# Finding a target band gap among crystals of space group P2

Goal: a band gap of 3.015 eV, to within 0.200 eV. The candidates are 15 crystals of space group P2. r2SCAN+rVV10 calculations in VASP 6.6.1 are run for one at a time. Structure relaxation was done separately, with r2SCAN.

The mean atomic mass of each candidate is already known:

| candidate | mean atomic mass (u) |
|---|---|
| ZrTaMoSi6 | 59.63 |
| TaNbAl2O8 | 37.98 |
| Hf2GeSnO8 | 56.36 |
| TaVAl2O8 | 34.49 |
| ZrHfCoNi3Si4 | 61.71 |
| TaAl2PO8 | 32.82 |
| CuAu3Sn2Sb2 | 141.92 |
| AlW3Mo4 | 120.29 |
| Hf3SnO8 | 65.18 |
| TaAl2SbO8 | 40.39 |
| ZrSiGeO6 | 31.99 |
| TaAl2BiO8 | 47.66 |
| ZrTaWSi6 | 69.39 |
| HfSiGeO6 | 41.69 |
| Hf3WSi5Ge3 | 89.80 |

The choice is guided by earlier results. In crystals of space group P2, a higher mean atomic mass mostly comes with a smaller band gap.

1. For ZrTaWSi6, the first candidate, the calculation gives 0.000 eV.
2. Too low. We move to a lower mean atomic mass and pick ZrSiGeO6 (31.99 u). The result is 5.046 eV.
3. The linear estimate is a mean atomic mass of about 47.04 u. Nearest among the rest is TaAl2BiO8, with 47.66 u. Its result is 2.044 eV.
4. By a straight line through the last two points, the target needs a mean atomic mass near 42.59 u. HfSiGeO6 is closest, at 41.69 u, and gives 4.959 eV.

The search ends here without a match. From the results so far and the rule behind the search, the wanted crystal should have a mean atomic mass between 41.69 u and 47.66 u. None of the untried candidates falls in that range. The closest result came from TaAl2BiO8, at 2.044 eV.